Using UPET with PET-MAD-S 1.6, the workflow calculates the maximum zone-centre phonon frequency without LO shift of 13 crystals of space group Imm2 that contain phosphorus one by one until it finds a value of 363.4 cm⁻¹, within 20.0 cm⁻¹.

The table below lists the bulk modulus of each candidate, as known from earlier calculations.

| candidate | bulk modulus (GPa) |
|---|---|
| AlB2PN2 | 122.97 |
| Al3Ga2As2P3 | 73.04 |
| Al2B3As2P3 | 109.07 |
| AlGaBP3 | 101.24 |
| Al5SbP4 | 71.61 |
| Al4GaAs2P3 | 73.53 |
| AlGa4P5 | 78.72 |
| GaB2P3 | 130.83 |
| Ga5Sb2As2P | 59.10 |
| GaIn4P5 | 66.50 |
| Ga2InAsP2 | 68.81 |
| In5As3P2 | 59.17 |
| Al2InAsP2 | 70.54 |

The choice is guided by earlier results for crystals of space group Imm2 that contain phosphorus, where the maximum zone-centre phonon frequency without LO shift is mostly higher when the bulk modulus is higher.

The first candidate is Al3Ga2As2P3, whose maximum zone-centre phonon frequency without LO shift comes out as 426.7 cm⁻¹. Since the result lies above the target, a crystal with a lower bulk modulus is taken next: GaIn4P5, at 66.50 GPa, which gives 352.2 cm⁻¹. With this value the crystal meets the requirement, and no further candidates need to be calculated.